For Si3Ge2SnC2 (Pmm2), the aim is a mean nearest-neighbour distance of 2.1226 Å, within 0.0010 Å, by adjusting the biaxial strain in the (001) plane. Each run is calculated with PBEsol in GPAW. Calculations are available only at 0, +0.8, +1.6 and +2.4 %.

The first run, at +1.6 %, gives 2.1310 Å. Since stretching a crystal usually moves its atoms apart and the present value is too high, +0.8 % is the natural next setting. It yields 2.1257 Å. By a linear estimate from the last two runs, the target lies at about +0.33 %. The nearest setting, 0 %, yields 2.1197 Å. The target of 2.1226 Å lies between the results for the neighbouring settings 0 % and +0.8 %, yet neither comes within the tolerance. The closer is 0 %, with 2.1197 Å, and a straight line between the two results reaches the target at about +0.39 %.